# Screening of crystals that contain oxygen for a given mean nearest-neighbour distance

This search looks for a mean nearest-neighbour distance of 2.2478 Å, within 0.0100 Å, among 12 crystals that contain oxygen. Each candidate is calculated in turn with MACE-MPA-0+D3(BJ) in MACE. The table below lists the known mean atomic mass of each candidate.

```json
[
  {"candidate": "BaHgO2", "structure": "R-3m", "mean atomic mass (u)": 92},
  {"candidate": "MgZnGe2O6", "structure": "R3", "mean atomic mass (u)": 33},
  {"candidate": "BaCaHfSnO6", "structure": "F-43m", "mean atomic mass (u)": 57},
  {"candidate": "CsNbO3", "structure": "Amm2", "mean atomic mass (u)": 55},
  {"candidate": "ZnCd3O4", "structure": "C2/m", "mean atomic mass (u)": 58},
  {"candidate": "Sn3PbO4", "structure": "Pmm2", "mean atomic mass (u)": 78},
  {"candidate": "CdO", "structure": "zinc blende", "mean atomic mass (u)": 64},
  {"candidate": "Al2AsPO8", "structure": "I-4", "mean atomic mass (u)": 24},
  {"candidate": "PbGeO3", "structure": "Cmcm", "mean atomic mass (u)": 66},
  {"candidate": "Sc2GaInO6", "structure": "R3", "mean atomic mass (u)": 37},
  {"candidate": "Sc3GaO6", "structure": "R3", "mean atomic mass (u)": 30},
  {"candidate": "YTi2AgO6", "structure": "I-42m", "mean atomic mass (u)": 39}
]
```

The choice of candidates follows a trend in earlier results for crystals that contain oxygen. There, a higher mean atomic mass mostly comes with a larger mean nearest-neighbour distance.

Sc3GaO6 is calculated first. The result is 2.0151 Å. Since the value is below the target, we try ZnCd3O4, with a higher mean atomic mass of 58 u. This gives 2.2511 Å. This crystal is therefore the one sought, and the search ends.